# Finding the biaxial strain in the (110) plane that gives Fe6NiPt (P4/mmm) the wanted volume per atom

Using VASP 6.6.1 with PBEsol, I looked for the biaxial strain in the (110) plane at which the volume per atom of Fe6NiPt (P4/mmm) came to 11.637 Å³, allowing a deviation of 0.008 Å³. Runs were possible at -2.25, -1.5, -0.75 and 0 % and at no other settings.

Starting at 0 %, I got 11.802 Å³. Since stretching a crystal usually gives it more volume and the current value was too high, the next run went to -1.5 %. That run gave 11.690 Å³. The last two runs, joined by a straight line, pointed to about -2.21 %. The closest setting I could use was -2.25 %, and it gave 11.641 Å³. That matched the target of 11.637 Å³ within the tolerance, so I stopped.

All runs mentioned so far are collected below in the order they were carried out.

| strain (%) | volume per atom (Å³) |
|---|---|
| 0 | 11.802 |
| -1.5 | 11.690 |
| -2.25 | 11.641 |